Target: a volume per atom of 22.3 Å³, within 0.5 Å³, among 11 crystals of three elements. Each candidate is calculated in turn using GFN1-xTB in tblite 0.8.0. Known values of mean atomic mass for all candidates are as follows.

| candidate | structure | mean atomic mass (u) |
|---|---|---|
| W4Se7S | P3m1 | 110.0 |
| CuAgBr2 | R3m | 82.8 |
| Ga3As2P | Cm | 65.0 |
| B5SbP6 | Cm | 30.1 |
| Al2Ga3P5 | I-4m2 | 41.8 |
| TiRu3O8 | Immm | 39.9 |
| Si4PbC5 | I-4m2 | 38.0 |
| TaSi4Ge5 | I-4m2 | 65.6 |
| Si4GeSn3 | R3m | 67.6 |
| TaNbW12 | Cmmm | 177.1 |
| AlB3P4 | P3m1 | 22.9 |

Earlier results for crystals of three elements show that those with a higher mean atomic mass mostly have a larger volume per atom, which guides the choice.

First comes B5SbP6. Its volume per atom is 14.1 Å³.

The last result is too low, so a crystal with a higher mean atomic mass comes next: CuAgBr2, at 82.8 u. It gives 27.7 Å³.

The straight line through the two latest results meets the target at a mean atomic mass near 61.9 u. The next candidate, Ga3As2P (65.0 u), returns 23.4 Å³.

The last result is too high, so a crystal with a lower mean atomic mass comes next: Al2Ga3P5, at 41.8 u. It gives 22.0 Å³.

The search ends with this crystal, which meets the target after four runs.